Which of these 11 crystals of two elements has a minimum direct gap of 2.0 eV, within 0.2 eV? We find out by running HSE06 in VASP on one candidate at a time. We don't relax the structures in these runs. That step uses PBE, a different method, and happens first. We start with what we have, the mean atomic mass of every candidate:

```
candidate,mean atomic mass (u)
Ta2O5 (Cmmm),63.13
BeS (zinc blende),20.54
MoSi2 (P6_222),50.71
LaAs (zinc blende),106.92
NaBr (rock salt),51.45
FeP2 (Pnnm),39.26
TiC (zinc blende),29.94
CaO (rock salt),28.04
MgF2 (Pnma),20.77
Ba2Sn (Pnma),131.12
Si7Sn (Pm),39.41
```

We lean on a trend from earlier results. In crystals of two elements, the ones with a higher mean atomic mass mostly show a smaller minimum direct gap, and that tells us where to look.

We begin with MgF2 and get 8.3 eV. That is too high, so we pick a crystal with a higher mean atomic mass: LaAs, at 106.92 u, which gives 2.0 eV. That is the one we want, so we stop the search after two runs.